# Lattice parameter a of BeSiP2 (R3m) as a function of share of P replaced by As

For BeSiP2 (R3m), which share of P replaced by As gives a lattice parameter a of 3.70 Å within 0.02 Å? Calculations with vdW-DF-cx in SIESTA decide. Runs can be made only at 0, 25, 75 and 100 %.

The first run is at 0 % and gives 3.63 Å. The starting setting was at one end of the range, and it fell short. Hence only settings on the opposite side are left, and 75 % is tried next, giving 3.76 Å. Estimate (straight line, last two runs): 40 %. Available setting closest to it: 25 %, with 3.66 Å. The target 3.70 Å falls between the results for 25 % and 75 %, which are adjacent settings. Both miss the tolerance. Closest: 25 %, at 3.66 Å. A straight line between the two results crosses the target near 45 %.